## Screening of crystals of space group P6_3mc by refractive index

Candidates: 8 crystals of space group P6_3mc. Wanted: a refractive index of 2.02, tolerance 0.04. The refractive index is computed candidate by candidate with PBEsol in Quantum ESPRESSO 7.5. For each candidate, the minimum direct gap is already known from earlier calculations. The values are:

```
candidate,minimum direct gap (eV)
HfGeO4,4.58
AlGa2N3,2.50
MgS,3.32
CuCSN,2.26
Zn3SeS2,1.56
TiGeO4,4.40
ZnS,2.12
GeC,3.13
```

Guide for this search: among crystals of space group P6_3mc, those with a larger minimum direct gap mostly have a lower refractive index. This comes from earlier results. ZnS is calculated first. It gives 2.46. Too high. So the next pick has a larger minimum direct gap. GeC, with 3.13 eV, gives 2.83. The result for GeC moved away from the target, against the rule of thumb. The minimum direct gap is not all that counts. The search goes on. Since the value exceeds the target, the next candidate has a larger minimum direct gap. This is HfGeO4 (4.58 eV), which yields 1.51. The result is below the target. MgS has a smaller minimum direct gap (3.32 eV) and is tried next. It gives 2.04. This crystal fits. The search is complete after four runs.